This part of the report searches for the share of Co replaced by Ni that gives CoCu2Ag (P3m1) a volume per atom of 12.986 Å³, within 0.005 Å³, based on calculations with r2SCAN in the unnamed plane-wave code. Only the settings 0, 25, 50, 75 and 100 % were available for the runs.

The first run, at 75 %, gives 12.857 Å³.

Because the value is too low and the direction is not yet known, the next run was made at 100 %, and it gives 12.749 Å³.

From a linear estimate based on the last two runs, the target should be reached at about 45 %. Running at the nearest available setting, 50 %, gives 12.920 Å³.

The last two runs give a straight line that meets the target at roughly 31 %, and the run at the closest available setting, 25 %, gives 12.975 Å³.

The previous step went the right way without getting far enough, and so the next run at 0 %, further on, gives 12.999 Å³.

Neither 0 % nor 25 % meets the tolerance, although the target of 12.986 Å³ lies between their results and the two settings are neighbours. The closest result is 12.975 Å³, from 25 %. Drawing a straight line between both results gives about 14 % for the target.

Every run described in this section appears in the table below, ordered from first to last.

| share replaced (%) | volume per atom (Å³) |
|---|---|
| 75 | 12.857 |
| 100 | 12.749 |
| 50 | 12.920 |
| 25 | 12.975 |
| 0 | 12.999 |